**Locating the strain along [100] under uniaxial stress at which TaNb3P4 (C2) reaches the wanted density**

We look for the strain along [100] under uniaxial stress that gives TaNb3P4 (C2) a density of 7.91 g/cm³, to within 0.01 g/cm³, using LDA in SIESTA 5.4.2. The only settings we can calculate are -2, -1, 0, +1 and +2 %.

Starting point +2 %. Result: 7.83 g/cm³.

The value so far is too low. Since stretching a crystal usually lowers its density, the next run moves to +1 %, which gives 7.87 g/cm³.

A straight line through the last two runs reaches the target at about 0.0 %. The nearest available setting is 0 %, and it gives 7.91 g/cm³.

The result falls within the tolerance, and the search ends.

Here are the runs from this entry, in the order they ran.

| strain (%) | density (g/cm³) |
|---|---|
| 2 | 7.83 |
| 1 | 7.87 |
| 0 | 7.91 |